### Searching over the biaxial strain in the (100) plane for a target strain normal to the plane in Sc2Ge2O7 (C2/m)

At what biaxial strain in the (100) plane does the strain normal to the plane of Sc2Ge2O7 (C2/m) reach -1.01 %, to within 0.10 %? We answer this with calculations using rigid-ion Morse in LAMMPS. Calculations can only be run at the following settings: -1.5, -0.75, +0.75 and +1.5 %.

At +1.5 %, the first calculation gives -1.44 %. The value so far is too low. Since a crystal that is stretched in a plane usually gets thinner across it, the next setting should be -0.75 %, which gives 0.71 %.

From a straight line through the two most recent points, the target lies near +1.05 %. At +0.75 %, the nearest available setting, the result is -0.73 %. No available setting meets the target. The results for the neighbouring settings +0.75 % and +1.5 % bracket -1.01 %, yet both lie outside the tolerance. The best we can do is +0.75 %, which gives -0.73 %, and linear interpolation puts the target at roughly +1.05 %.

The table below lists every run described above, in the order in which they were carried out.

```
strain (%)  normal strain (%)
1.5                     -1.44
-0.75                    0.71
0.75                    -0.73
```